**Picking one of the films that contain carbon by its ionisation energy**

To find which of 11 films that contain carbon had an ionisation energy of 4.2 eV (tolerance 0.1 eV), I calculated the ionisation energy candidate by candidate using VASP with PBE. Earlier calculations had given the mean nearest-neighbour distance for every candidate, listed below.

```
candidate	crystal structure	film	mean nearest-neighbour distance (Å)
Si5SnC6(10-10)	P31m	9.5 Å	1.86
Li2CN2(100)	I4/mmm	5.6 Å	1.55
SiSnC2(10-10)	P6_3mc	11.6 Å	1.94
TiSiC2(11-20)	R3m	6.4 Å	1.88
GeSn2C(11-20)	P3m1	7.9 Å	2.29
CaAl2C2(110)	P2/m	5.0 Å	2.05
SiPbC2(11-20)	P6_3mc	5.1 Å	1.84
SiC3(11-20)	R3m	5.7 Å	1.52
Si3Pb2C5(100)	C2	15.0 Å	1.93
CaMgC4(010)	Cm	5.5 Å	1.60
HfTiSi2C4(11-20)	P3m1	4.9 Å	1.90
```

I relied on a trend seen in earlier results for films that contain carbon: a larger mean nearest-neighbour distance mostly came with a lower ionisation energy.

I started with CaMgC4(010), which gave 5.9 eV. Since the value was too high, I went for CaAl2C2(110), with a larger mean nearest-neighbour distance of 2.05 Å. It came out at 3.2 eV. The last two points, on a straight line, pointed to a mean nearest-neighbour distance of about 1.88 Å. Among the remaining crystals, TiSiC2(11-20) with 1.88 Å was closest. It gave 4.2 eV. Since that was close enough to 4.2 eV, this crystal was the one sought.